The question here is which of the 12 crystals that contain nitrogen comes to a minimum direct gap of 0.8 eV, to within 0.1 eV. Calculations are done one candidate at a time, with revPBE in ABINIT. All structures were relaxed with PBE in an earlier step, and were not relaxed again for these calculations.

Known values of mean atomic mass for all candidates:

\begin{tabular}{lrr}
\hline
candidate & structure & mean atomic mass (u) \\
\hline
YAl2GaN4 & P3m1 & 33.6 \\
AlN & wurtzite & 20.5 \\
YScInN3 & P3m1 & 48.5 \\
AlN & P6\_3/mmc & 20.5 \\
InAlN2 & P3m1 & 42.5 \\
Si5GeN8 & Pm & 23.2 \\
AlN & NiAs type & 20.5 \\
Hf5GeN8 & Pm & 76.9 \\
AlN & WC type & 20.5 \\
Sc3GaN4 & Pm & 32.6 \\
InBN2 & R3m & 38.4 \\
Al3B5N8 & C2 & 15.4 \\
\hline
\end{tabular}

The choice was guided by earlier results for crystals that contain nitrogen: where the mean atomic mass is higher, the minimum direct gap is mostly smaller. A first calculation for Sc3GaN4 returns 1.5 eV. The value is above the target, so InAlN2 is chosen for its higher mean atomic mass of 42.5 u. Its result is 0.7 eV. As this is close enough to the target of 0.8 eV, no further crystals were examined.